## Finding the pressure that gives Zn2CdSe2S (P3m1) the wanted band gap

Using G0W0@PBE in ABINIT 10.8.3, I searched for the pressure at which the band gap of Zn2CdSe2S (P3m1) equals 2.04 eV, within a tolerance of 0.01 eV. For the structures themselves, I relied on an earlier relaxation with PBEsol. Only the settings 0, 0.5, 1 and 1.5 GPa can be run, and no values in between.

I began at 0.5 GPa, which gave 1.98 eV. Since the value was too low and the direction was not yet known, I made a second run at 0 GPa, obtaining 1.95 eV.

A linear estimate based on the last two runs gives about 1.50 GPa, so I took the nearest available setting, 1.5 GPa. It gave 2.04 eV. With this result the target is met within the tolerance, after three runs.